Quantum ESPRESSO 7.5 calculations with PBE+D3(BJ) guide the search. The target is a band gap of 5.40 eV for SiO2 (Fd-3m), within 0.01 eV. We vary the strain along [001] under uniaxial stress. The runs exist for 0, +1.2, +2.4 and +3.6 %, and for no other settings.

We begin with +1.2 %. This gives 5.38 eV.

The result lies too low. A single run cannot show the trend. We test +2.4 % and get 5.35 eV.

The last two runs give a linear estimate of about +0.4 %. We choose 0 %, the closest setting, and find 5.40 eV.

This is close enough. We end the search here.